Question: which of 8 crystals that contain lead has an effective hole mass of 0.18 mₑ, within 0.04 mₑ? The effective hole mass is calculated with LDA in FLEUR MaX-R8.1, one candidate at a time. The crystal structures were relaxed beforehand with PBE.

Values of the minimum direct gap from earlier calculations are given for each candidate in the table below.

```
candidate   structure  minimum direct gap (eV)
La2TiPbO6         R-3                    2.160
Sr2TiPbO6       Fm-3m                    1.665
CdSnPb4Te6      P-3m1                    0.581
HgPbS2           P3m1                    0.632
RbPbI2Br       P4/mmm                    1.370
Ca2TiPbO6       Fm-3m                    1.952
CdPbTeSe         P3m1                    0.978
Pb3SeS2          P3m1                    1.185
```

Earlier results for crystals that contain lead show that those with a larger minimum direct gap mostly have a larger effective hole mass. This guides the choice of candidates.

Run 1: Ca2TiPbO6, effective hole mass 1.16 mₑ.

The value is above the target. The next candidate, CdSnPb4Te6, has a smaller minimum direct gap (0.581 eV) and gives 0.18 mₑ.

This is within the tolerance of the target, so this crystal is the one sought.